Finding a wanted minimum direct gap among films that contain germanium

Among 12 films that contain germanium, I wanted to find one with a minimum direct gap of 0.894 eV, allowing 0.090 eV. Rather than calculating all of them, I computed the minimum direct gap with PBEsol in VASP for one candidate after another.

For each candidate I already have the mean nearest-neighbour distance from previous calculations, which the following table lists.

| candidate | crystal structure | film | mean nearest-neighbour distance (Å) |
|---|---|---|---|
| SiGeN2O(100) | – | 10 Å, N at the surface | 1.6844 |
| MgGeO3(001) | C2/m | 18.7 Å | 1.8746 |
| InAgGe2O6(11-20) | R-3 | 7.8 Å | 1.8740 |
| Al2Ga2GeO8(001) | C2/m | 7.6 Å | 1.8188 |
| Sc2Ge2Te3Se2(010) | Cm | 8.5 Å | 2.6786 |
| TiGeO4(100) | Pmn2_1 | 8.7 Å | 1.8026 |
| SrGeTeO6(11-20) | P312 | 5.1 Å | 1.8847 |
| GeSnS2(010) | Cm | 7.7 Å | 2.4982 |
| GeO2(0001) | P3_121 | 5.7 Å | 1.6997 |
| GeSnO4(100) | Pmn2_1 | 9.2 Å | 1.8934 |
| Ge4SnTe4Se(11-20) | R3m | 6.3 Å | 2.6598 |
| Si4GeC(010) | Imm2 | 3.6 Å | 2.0665 |

For films that contain germanium, previous results indicate that the minimum direct gap is mostly smaller when the mean nearest-neighbour distance is larger. This tells me which candidate to take next.

The first candidate is SrGeTeO6(11-20), with a minimum direct gap of 1.927 eV. This is too high, so I turned to a crystal with a larger mean nearest-neighbour distance: GeSnS2(010), whose mean nearest-neighbour distance is 2.4982 Å. It gives 0.906 eV. With this, I have found the crystal sought. The search took two runs.